This entry searches 10 films with (11-20) faces for an electron affinity of 3.435 eV, within 0.060 eV. Each candidate is calculated in turn with revPBE in GPAW. The crystal structures had been relaxed with PBE before these calculations.

The table lists the band gap of each candidate, taken from earlier calculations.

```
candidate	crystal structure	film	band gap (eV)
Mg2Zn8S5O5(11-20)	–	8 Å, O at the surface	1.812
NaYS2(11-20)	R-3m	8.0 Å	2.538
GaAlSb2(11-20)	R3m	8.8 Å	0.809
MgZnO2(11-20)	P3m1	8.2 Å	2.175
InBP2(11-20)	R3m	7.4 Å	0.616
In2SbAs(11-20)	R3m	9.1 Å	0.721
AlGaAsN(11-20)	R3m	3.5 Å	2.227
AlIn2As3(11-20)	P3m1	6.4 Å	0.573
GaInP2(11-20)	P3m1	8.1 Å	1.751
Ag2BrCl(11-20)	R-3m	8.1 Å	1.244
```

For films with (11-20) faces, the electron affinity mostly falls as the band gap rises. Earlier results show this. The choice of the next candidate follows it. The first run is for GaInP2(11-20). Its electron affinity is 3.626 eV. Too high. MgZnO2(11-20) is chosen next for its larger band gap of 2.175 eV. The result is 3.402 eV. This crystal is the one sought. The search ends.